### Screening films that contain scandium by band gap

Among 12 films that contain scandium, we look for one with a band gap of 0.73 eV within 0.10 eV, calculating the band gap with PBE in the unnamed code for one candidate at a time.

For each candidate, the mean nearest-neighbour distance is already known from earlier calculations:

| candidate | crystal structure | film | mean nearest-neighbour distance (Å) |
|---|---|---|---|
| Sc2InN3(10-10) | P-3m1 | 8.4 Å | 2.10 |
| Sc2TaNbO8(010) | Cmmm | 6.9 Å | 1.97 |
| ScAlMgO4(11-20) | R3m | 8.2 Å | 1.91 |
| Sc2Nb2AgAu(010) | Cm | 4.5 Å | 2.80 |
| CuScO2(11-20) | P6_3/mmc | 4.9 Å | 1.89 |
| Na3ScCl6(010) | P2_1/c | 14.4 Å | 2.56 |
| Sc2SeC(11-20) | R3m | 9.5 Å | 2.21 |
| ScAl3Ga2N6(010) | C2/m | 8.9 Å | 1.98 |
| ScAg2(110) | I4/mmm | 7.6 Å | 2.89 |
| Sc2O3(0001) | R-3c | 9.6 Å | 2.03 |
| ScAlIn2N4(010) | Cm | 5.2 Å | 1.97 |
| ScN(001) | rock salt | 6.8 Å | 2.20 |

The choice follows a trend from earlier results for films that contain scandium: where the mean nearest-neighbour distance is larger, the band gap is mostly smaller.

The search starts at ScAl3Ga2N6(010), whose band gap is 0.23 eV.

The result is too low. A smaller mean nearest-neighbour distance points to CuScO2(11-20), with 1.89 Å, and the calculation gives 1.99 eV.

The result is too high. A larger mean nearest-neighbour distance points to ScAlIn2N4(010), with 1.97 Å, and the calculation gives 0.72 eV.

This crystal is the one the search looks for, so it ends here.